# Crystals that contain nitrogen and their densities: finding a match

We're looking among 14 crystals that contain nitrogen for one with a density of 8.5 g/cm³, give or take 0.2 g/cm³. Each candidate is calculated with r2SCAN in the unnamed code, one after the other. We start with the mean atomic mass, which is known for all of them.

```
candidate       structure  mean atomic mass (u)
TaMo3N4              C2/m                    66
TiTaN2                 Cm                    64
AlGa5As3P2N            Cm                    56
HfTi2N3             P-3m1                    53
RuMo2N3            Cmc2_1                    56
ScGa5N6              P3m1                    40
Y3Ga2InN6              Cm                    50
YGa2In3N6            P3m1                    55
Nb5C2N3             P-6m2                    53
Ta2WN3                P-6                    98
AlB3N4             P6_3mc                    14
AlGa2As2N              Pm                    55
ZnSiN2             Pna2_1                    30
HfNF         half-Heusler                    70
```

We can lean on what is known for crystals that contain nitrogen. There, those with a higher mean atomic mass have mostly shown a higher density, and this guides the choice.

We start with YGa2In3N6, and its density comes out at 7.6 g/cm³. We're under the target, so the next candidate should have a higher mean atomic mass. TiTaN2 has 64 u, and it comes out at 8.5 g/cm³. So this crystal is the match, and the search ends after two runs.